The biaxial strain in the (0001) plane that brings the maximum zone-centre phonon frequency without LO shift of GaBP2 (P3m1) to 708.3 cm⁻¹ ± 0.7 cm⁻¹ is sought, using PBEsol in Quantum ESPRESSO. The answer must come from runs at -1, 0, +1 and +2 %, since these are the only settings that can be computed.

The first run, at 0 %, gives 706.7 cm⁻¹. Below target, direction unknown. Next run at +2 %: 700.9 cm⁻¹. From a straight line through the last two points, the target lies near −0.6 %. At −1 %, the nearest setting, the result is 710.2 cm⁻¹. Look at −1 % and 0 %. No other setting lies between them. The target of 708.3 cm⁻¹ falls between their results. But both results miss the tolerance. So the search ends with 0 % as the closest, at 706.7 cm⁻¹. Drawing a straight line between the two results gives about −0.5 %.